Which biaxial strain in the (100) plane brings the strain normal to the plane of Ba4CaO5 (I4/mmm) to −0.97 %, within 0.10 %, was established by successive PBE calculations with VASP. Only the settings -1.6, -0.8, +0.8 and +1.6 % can be examined, as the runs are restricted to these values.

The first calculation, at +0.8 %, gives −0.52 %.

It is known that a crystal that is stretched in a plane usually gets thinner across it. As the result so far was too high, the search continued with +1.6 %, yielding −1.01 %.

This lies within the tolerance, and the search ended there.